# TaWAs2 (Pmm2): setting the maximum zone-centre phonon frequency without LO shift by biaxial strain in the (100) plane

Goal: find the biaxial strain in the (100) plane at which TaWAs2 (Pmm2) has a maximum zone-centre phonon frequency without LO shift of 268.7 cm⁻¹ within 0.8 cm⁻¹, using PET-OMat-S calculations in UPET. At settings other than -3.6, -2.4, -1.2 and 0 %, no runs can be done.

First run: 0 %, giving 262.2 cm⁻¹. Too low: that was the outcome of the first run, made at the end of the available range. With the search now confined to one side, -1.2 % is tried next and gives 269.2 cm⁻¹. The target of 268.7 cm⁻¹ is met within the tolerance, and the search is complete after two runs.